Controlling the density of InN (zinc blende) by share of In replaced by Ga

At what share of In replaced by Ga does the density of InN (zinc blende) reach 6.782 g/cm³ within 0.040 g/cm³? Runs with PBEsol in VASP 6.6.1 settle this. Calculations are available only at 0, 25, 50, 75 and 100 %, so the answer must be chosen from these settings.

In the first run, at 50 %, the value obtained is 6.628 g/cm³.

The value is below the target. As a single point gives no direction, the next run is at 25 %, which yields 6.785 g/cm³.

The target of 6.782 g/cm³ is thereby reached within the tolerance, after two runs in total.